# Searching crystals that contain zinc for a chosen band gap

This page tracks a search among 11 crystals that contain zinc. The goal is a band gap of 1.10 eV, give or take 0.10 eV. Candidates are calculated one by one with PBEsol in VASP 6.6.1. We already have mean nearest-neighbour distances for all candidates from earlier calculations. They are listed below.

```
candidate,structure,mean nearest-neighbour distance (Å)
Zn2Hg2Te3Se,Pm,2.594
ZnS,P6_3mc,2.320
HfZn2SnO6,P2_1/c,2.020
Sc6ZnInC2,P4/mmm,2.425
Na2ZnSnO4,C2/m,2.166
Zn2SnTeSe2,P-3m1,2.756
Zn2AuPd,Heusler,2.660
ZrZnO3,C2/m,1.985
Zn4PC4N7,P1,1.444
Zn2BeS3,P3m1,2.205
MgZnCd2TeS3,Pm,2.439
```

Earlier results for crystals that contain zinc show a trend. Those with a larger mean nearest-neighbour distance mostly have a smaller band gap. We use this to guide the choice.

Candidate 1 is Zn2BeS3. It gives 2.75 eV.

The result is above the target. The next candidate should have a larger mean nearest-neighbour distance. We take Zn2AuPd, whose mean nearest-neighbour distance is 2.660 Å, and get 0.00 eV.

A straight line through the last two results puts the target at a mean nearest-neighbour distance of about 2.478 Å. Of the remaining candidates, MgZnCd2TeS3 comes nearest (2.439 Å). It gives 1.12 eV.

The result is close enough to the target. So this crystal is the one we wanted.